The band gap should be 0.8 eV, within 0.1 eV. Candidates: 9 crystals that contain zinc, calculated in turn with HSE06@PBE in GPAW. The calculations used structures previously relaxed with PBE+D3(BJ).

Each candidate's mean atomic mass is known in advance, as follows:

```
candidate  structure  mean atomic mass (u)
ZnSnBr6           R3                    83
ZnH2O2         P-3m1                    20
ZnHg2Se3          C2                   117
ZnCd2Cl6        C2/m                    56
ZnPO3             R3                    29
ZnHg2Te3          C2                   142
ZnSiN2           R3m                    30
ZnSnF6            Pm                    37
ZnHg2S3           C2                    94
```

Earlier results for crystals that contain zinc show that those with a higher mean atomic mass mostly have a smaller band gap. This guides the choice of the next candidate. Starting with ZnCd2Cl6: 4.9 eV. To bring the value down, ZnHg2Se3 is chosen for its higher mean atomic mass (117 u). Result: 1.2 eV. Above target. Next is ZnHg2Te3, with a higher mean atomic mass of 142 u: 0.8 eV. That is within the tolerance around the target of 0.8 eV, so this crystal is the answer. The search took three runs.